Using LAK in VASP, we look for the pressure that brings the band gap of GaN (zinc blende) to 2.485 eV, with a tolerance of 0.008 eV. The available settings are limited to 0, 1.5, 3 and 4.5 GPa.

Starting at 1.5 GPa, the result is 2.383 eV. That is too low, and a single run doesn't tell us which way to go, so a second run is made at 4.5 GPa. It gives 2.486 eV.

This is close enough to the target, and no further runs are needed. Between the runs, the value would pass exactly 2.485 eV at about 4.47 GPa, judging by interpolation.